Which biaxial strain in the (0001) plane brings the band gap of Hf2TiSe5S (P3m1) to a set value?

Which biaxial strain in the (0001) plane gives Hf2TiSe5S (P3m1) a band gap of 0.72 eV, to within 0.01 eV? Runs with HSE06+D3 in VASP settle the question. You can run the calculation only at 0, +0.5, +1 and +1.5 %.

At 0 %, the first calculation yields 0.58 eV. Since the first run sits at an end of the available range and falls short of the target, the search continues on the one side that is left. The next run uses +1 % and gives 0.70 eV. That step helps but falls short, so you go on to +1.5 %, which yields 0.76 eV. None of the available settings works. The results for +1 % and +1.5 % enclose the target of 0.72 eV, and both lie outside the tolerance. Of the two, +1 % comes closest with 0.70 eV. A linear estimate places the target at about +1.17 %.